The question here is which of 8 films that contain barium has an electron affinity of 2.26 eV, within 0.04 eV. The electron affinity is calculated one candidate at a time with LAK in VASP. The crystal structures used here had been relaxed beforehand with a different method, r2SCAN.

From previous calculations, the band gap is known for all of the candidates. These values are collected in the table.

```json
[
  {"candidate": "BaGeO3(001)", "crystal structure": "P2_12_12_1", "film": "12.8 Å", "band gap (eV)": 4.08},
  {"candidate": "Ba2TlPCl2(11-20)", "crystal structure": "P-6m2", "film": "8.9 Å", "band gap (eV)": 0.64},
  {"candidate": "BaO2(001)", "crystal structure": "I4/mmm", "film": "16.9 Å", "band gap (eV)": 2.90},
  {"candidate": "BaSrTe2(001)", "crystal structure": "–", "film": "13 Å, Ba at the surface", "band gap (eV)": 2.06},
  {"candidate": "BaCSNCl(010)", "crystal structure": "P2_1/m", "film": "9.3 Å", "band gap (eV)": 4.61},
  {"candidate": "BaCd2P2(10-11)", "crystal structure": "P-3m1", "film": "6.9 Å", "band gap (eV)": 1.67},
  {"candidate": "Ba2YNbO6(110)", "crystal structure": "Fm-3m", "film": "9.0 Å", "band gap (eV)": 2.50},
  {"candidate": "BaCl2(001)", "crystal structure": "Pnma", "film": "9.4 Å", "band gap (eV)": 6.00}
]
```

Among films that contain barium, the electron affinity has mostly been found to decrease as the band gap becomes larger in earlier results, so this helped decide which candidate to try next.

The search starts with BaGeO3(001), which gives 1.39 eV.

The value is too low. The next choice is therefore BaCd2P2(10-11), which has a smaller band gap of 1.67 eV, and its result is 2.11 eV.

A straight line through the two latest results points to a band gap near 1.17 eV. The remaining candidate closest to this is Ba2TlPCl2(11-20) (0.64 eV). The calculation yields 2.28 eV.

Since this lies within the tolerance, this crystal is the one being searched for.